## A wanted minimum direct gap and where to find it among crystals that contain titanium

We now ask which of 8 crystals that contain titanium has a minimum direct gap of 2.43 eV, within 0.05 eV, calculating the minimum direct gap for one candidate at a time with LDA in GPAW. The starting point for these calculations was a set of structures already relaxed with HSE06.

We already know the mean atomic mass of all the candidates, and it is given in the following table.

```
candidate   structure  mean atomic mass (u)
Ba3HfTi2O9      P-3m1                  55.3
Mg2TiGeO6        C2/m                  26.5
SrTiO3         I4/mcm                  36.7
Ba3ZrTi2O9      P-3m1                  49.5
TiO2         I4_1/amd                  26.6
TiSiO4            I-4                  23.3
Li8TiSnO8        Amm2                  19.4
BaTiO3           Amm2                  46.6
```

For crystals that contain titanium, earlier results suggest that the mean atomic mass and the minimum direct gap tend to move in opposite directions: a higher mean atomic mass mostly comes with a smaller minimum direct gap. This helps us choose among the candidates.

Beginning with SrTiO3, we find a minimum direct gap of 1.84 eV. As the last result is too low, we pick TiO2, whose mean atomic mass of 26.6 u is lower, and find 2.42 eV. The result lies close enough to the target of 2.43 eV, and this crystal is therefore the one sought.